Which of 12 crystals of 5 elements has a band gap of 1.92 eV, within 0.09 eV? We calculate band gap for one candidate at a time, at the PBEsol level with VASP 6.6.1.

The table below lists the mean nearest-neighbour distance of each candidate, known from earlier calculations.

```
candidate              mean nearest-neighbour distance (Å)
Al2GaInAs3P (Amm2)                                    2.46
Cd2Bi2S4IBr (Cm)                                      2.65
Ba3VGa3Si2O14 (P321)                                  1.85
Zr2Hf2Nb2C3N3 (Pm)                                    2.23
Mg5Zn3TeSeS6 (Cm)                                     2.40
Sc2V2AlGaAs2 (Pm)                                     2.56
Al2Ga2In2SbAs5 (C2)                                   2.51
MgZn3Te2SeS (Pm)                                      2.46
BaSrVGaO6 (F-43m)                                     2.07
Ti2MnAl2FeCu2 (P-4m2)                                 2.54
SrCaHfTiO6 (I-4)                                      2.08
NaLi2AgH8N4 (C2)                                      1.31
```

Earlier results for crystals of 5 elements indicate that those with a larger mean nearest-neighbour distance mostly have a smaller band gap, which is used to guide the search.

The first candidate, BaSrVGaO6, gives a band gap of 1.47 eV.

Since the value is too low, Ba3VGa3Si2O14 is tried next, having a smaller mean nearest-neighbour distance of 1.85 Å. It yields 1.90 eV.

This crystal is the one sought, and the search ends after two runs.